The search concerns which of 11 crystals that contain gallium has a volume per atom of 14.785 Å³ to within 0.700 Å³. Candidates are evaluated one by one using SevenNet-l3i5+D3(BJ) in SevenNet. The following table gives the mean atomic mass of each candidate, which is known in advance.

| candidate | structure | mean atomic mass (u) |
|---|---|---|
| GaNO4 | I-4 | 24.62 |
| GaIn5Se5S | P3m1 | 89.23 |
| Al2Ga2AsP3 | Amm2 | 45.16 |
| Mg2Ga2O5 | P2_1/m | 29.78 |
| Ga3InAs4 | Cm | 77.96 |
| AlGaIn6N8 | Pm | 56.11 |
| GaAgTe2 | I-42d | 108.20 |
| AlGaIn2O6 | P-3m1 | 42.23 |
| Al2GaInN4 | Cm | 36.82 |
| GaIn4BN6 | P3 | 51.99 |
| GaAlN2 | Cm | 31.18 |

For crystals that contain gallium, it is known from earlier results that the volume per atom is mostly larger where the mean atomic mass is higher. This relation is applied when candidates are chosen. Calculation of the first candidate, Mg2Ga2O5, gives 12.019 Å³. Since this result is too low, a crystal with a higher mean atomic mass is selected next: AlGaIn2O6, with 42.23 u, which gives 11.431 Å³. For AlGaIn2O6, the deviation from the target increases rather than decreases, which shows that the mean atomic mass is not all that matters. The search proceeds. As the result is too low, AlGaIn6N8 is calculated next, its mean atomic mass of 56.11 u being higher. It yields 14.545 Å³. With this value, the target of 14.785 Å³ is reached, and this crystal was taken as the answer after three runs.